For Mg2ZnO3 (Pmmm), the pressure is varied until the minimum direct gap comes to 2.62 eV, within 0.01 eV. The calculations use PBEsol in VASP. Runs are possible at 0, 1.5, 3, 4.5 and 6 GPa only.

At 0 GPa, the result is 2.57 eV. The value from the first run, taken at a range limit, is under the target. The search continues on the one open side with 1.5 GPa, which gives 2.62 eV. This is within the tolerance, and the search ends after two runs.